### Target density across crystals that contain selenium

Target: a density of 5.93 g/cm³, within 0.10 g/cm³. Candidates: 14 crystals that contain selenium. Method: PET-OMat-S in UPET, one candidate per run. Each candidate's mean atomic mass is known in advance and listed below.

| candidate | mean atomic mass (u) |
|---|---|
| PtPb3TeSe3 (P4/mmm) | 147.65 |
| CsCrP2Se7 (C2) | 72.70 |
| MnGeSb2TeSe4 (Cm) | 90.51 |
| BeCu2GeTeSe3 (P1) | 71.66 |
| MgZnCd3Te4Se (C222) | 101.63 |
| Sn4TeSe2S5 (Cm) | 76.72 |
| CuGeTeSe (P4/mmm) | 85.69 |
| Au2GeSe3 (Imm2) | 117.25 |
| Zn2InCuSe4 (I-42m) | 78.13 |
| Cd4HgTe4Se (R3m) | 123.96 |
| ZnCd4Se2S3 (Imm2) | 76.91 |
| BeCu2SnSe4 (I-42m) | 71.34 |
| Cd3SeS2 (Cmc2_1) | 80.05 |
| MgHfAg2Se4 (P-3m1) | 91.80 |

In earlier results for crystals that contain selenium, those with a higher mean atomic mass mostly have a higher density. The choice of candidate follows this trend.

For Au2GeSe3, the first candidate, the density comes out as 7.44 g/cm³.

The value exceeds the target, which points to a lower mean atomic mass. MgHfAg2Se4, with 91.80 u, gives 5.99 g/cm³.

That matches the target of 5.93 g/cm³, so this is the crystal sought. The search ends after two runs.